At what strain along [111] under uniaxial stress does AlRh (CsCl type) have a volume per atom of 13.060 Å³, within 0.005 Å³? Calculations with PBEsol in the unnamed plane-wave code answer this. Calculations are available only at the following settings: -1.5, -1, -0.5 and 0 %.

A first calculation at 0 % returns 13.125 Å³. The value so far is too high. Since stretching a crystal usually gives it more volume, the next setting is -1 %, on the side this points to. It gives 13.062 Å³. With that, the result lies within the tolerance, and the search stops after two runs.